This section searches 10 crystals of space group P2 for a band gap of 1.88 eV within 0.07 eV, calculating one candidate after another with HSE06 in VASP. Crystal structures were relaxed beforehand with PBE+D3(BJ).

Values of mean atomic mass, already known for all candidates, are as follows.

| candidate | mean atomic mass (u) |
|---|---|
| Al2AsPSe4S4 | 50 |
| ZrHfCl8 | 55 |
| TiBr2Cl2 | 56 |
| ZrTiI8 | 115 |
| HfTiBr6Cl2 | 78 |
| HfSnCl8 | 58 |
| HfTiBr8 | 87 |
| HfTiCl8 | 51 |
| ZrHfI8 | 128 |
| HfTiI8 | 124 |

Earlier results for crystals of space group P2 show that those with a higher mean atomic mass mostly have a smaller band gap. This guides the choice of the next candidate. Starting with HfTiBr8, the calculated band gap is 2.81 eV. The result exceeds the target. The next candidate has a higher mean atomic mass: ZrTiI8 (115 u), giving 1.90 eV. With this result the crystal matches the target of 1.88 eV within the tolerance, and the search stops.